# The mean nearest-neighbour distance of PtTeSe (P-3m1) as a function of the thickness of a film with (10-10) faces

Using UPET with PET-OMAD-S, we search for the thickness of a film with (10-10) faces at which the mean nearest-neighbour distance of PtTeSe (P-3m1) equals 2.563 Å to within 0.001 Å. For this question, results are available only for 6.8, 10.2, 13.6 and 17 Å.

Our starting point is 10.2 Å. There the result is 2.571 Å. Since the result is too high and one run does not show which way to move, a second run follows at 17 Å. It yields 2.582 Å. The last step went the wrong way, so we try 6.8 Å, on the other side. This gives 2.563 Å. Since this falls within the tolerance, the search ends after three runs.